Finding the thickness of a film with (10-10) faces that gives a target minimum direct gap for ZnO (wurtzite)

Question: at what thickness of a film with (10-10) faces does the minimum direct gap of ZnO (wurtzite) reach 1.3 eV, within 0.1 eV? I answered this with PBE calculations in VASP. The setting can only take the values 5.7, 8.5, 11.4 and 14.2 Å.

First run, at 11.4 Å: 0.9 eV. Below the target, and one run cannot tell which way to move. At 14.2 Å: 0.8 eV.

Reversing direction to 8.5 Å gives 1.0 eV. Not far enough yet, so further along at 5.7 Å. Result: 1.3 eV. That is within the tolerance of the target, so the search stops here after four runs.